The task is to find which of 14 crystals of space group Pmma has a longitudinal speed of sound of 4.6 km/s, within 0.1 km/s. For this, the longitudinal speed of sound of one candidate after another is calculated with PET-OMAD-S, using UPET. Before the search is started, the known values of mean nearest-neighbour distance for the candidates are listed, taken from earlier calculations.

\begin{tabular}{lr}
\hline
candidate & mean nearest-neighbour distance (Å) \\
\hline
PtRe & 2.6773 \\
PtMo & 2.7171 \\
Se & 2.6800 \\
CdAu & 2.9017 \\
IrW & 2.7126 \\
TaPt & 2.7831 \\
NbPt & 2.7769 \\
ScTi & 2.8862 \\
VPt & 2.6497 \\
MgCd & 2.9969 \\
ZrHfV2Re2 & 2.7291 \\
HfTiW2O8 & 1.9907 \\
ZrTaN2 & 2.2248 \\
CaZrIr4 & 2.7184 \\
\hline
\end{tabular}

From earlier results it is known that, for crystals of space group Pmma, the longitudinal speed of sound is mostly lower when the mean nearest-neighbour distance is larger. This rule, which is limited to crystals of space group Pmma, is followed here.

The calculation is first made for HfTiW2O8, giving 6.1 km/s. The value is too high. The next candidate is therefore ZrTaN2, whose mean nearest-neighbour distance of 2.2248 Å is larger, and 6.5 km/s is found for it. The result for ZrTaN2 has moved away from the target, against the rule of thumb. So mean nearest-neighbour distance is not all that counts, and the search is continued. A larger mean nearest-neighbour distance should bring the value down, so TaPt is chosen, with 2.7831 Å. Its result is 4.5 km/s. The crystal that was sought has thus been found.